At which biaxial strain in the (001) plane does the minimum optical phonon frequency of Al7Ni (I4/mmm) come to 37 cm⁻¹, within 2 cm⁻¹? PBEsol calculations in the unnamed code were used to find out. Runs were restricted to 0, +1.2, +2.4 and +3.6 %.

The first run, at 0 %, gave 79 cm⁻¹. Since the first run was already at the limit of the range and gave too high a value, the remaining settings all lay in one direction. +1.2 % was selected next. Result: 69 cm⁻¹. The step had not gone far enough. Going on to +2.4 % gave 55 cm⁻¹. The last two runs, joined by a straight line, indicated about +3.9 %. At +3.6 %, the closest available, the result was 36 cm⁻¹. The result met the target of 37 cm⁻¹ within the tolerance, so no further runs were made.